At which share of P replaced by As does the ionisation energy of SiP (single layer) reach 5.81 eV, within 0.02 eV? Calculations with r2SCAN+D3(BJ) in VASP answer this question. Before these calculations, all structures had been relaxed with PBEsol. Calculations can only be run at 0, 33.3, 66.7 and 100 %.

The search begins at 66.7 %, which gives 5.62 eV.
Since the value is too low and the direction is not yet known, a second run follows at 100 %, giving 5.58 eV.
As the last step led away from the target, 33.3 % is tried next, giving 5.81 eV.
This lies within the tolerance, and the search ends here.

Below, the runs appear in the sequence in which they were carried out.

| share replaced (%) | ionisation energy (eV) |
|---|---|
| 66.7 | 5.62 |
| 100 | 5.58 |
| 33.3 | 5.81 |